Among 12 crystals of three elements, I looked for one with a volume per atom of 21.305 Å³, within 0.800 Å³. I calculated the volume per atom with RPBE+D3 in GPAW, one candidate at a time.

I already had the mean atomic mass of each candidate. The list follows.

```
candidate  structure  mean atomic mass (u)
GaIn2As3       P-3m1                  87.4
Bi2Te2S          R3m                 141.0
SiSnC2          P3m1                  42.7
Li2LaIn      Heusler                  66.9
LiBiSe3         R-3c                  90.6
B4AsN3         P-6m2                  20.0
AlGaSe3           Cc                  66.7
Li2LaAl      Heusler                  44.9
Cd4Te3S        P-43m                 108.1
Si2SnC3         P3m1                  35.2
Mg2PBr          P3m1                  39.9
Mg2PI           P3m1                  51.6
```

Among crystals of three elements, the earlier calculations mostly pair a higher mean atomic mass with a larger volume per atom. I applied this rule only to crystals of three elements when choosing the next candidate.

The first candidate was Mg2PI. Its volume per atom came out as 25.172 Å³.

To bring the value down, I turned to a crystal with a lower mean atomic mass. That was Si2SnC3, at 35.2 u, which gave 12.741 Å³.

The last two results place the target at a mean atomic mass of about 46.5 u on a straight line. Nearest among the remaining crystals is Li2LaAl (44.9 u), which gave 21.793 Å³.

This crystal is the one I was looking for, so the search ends here.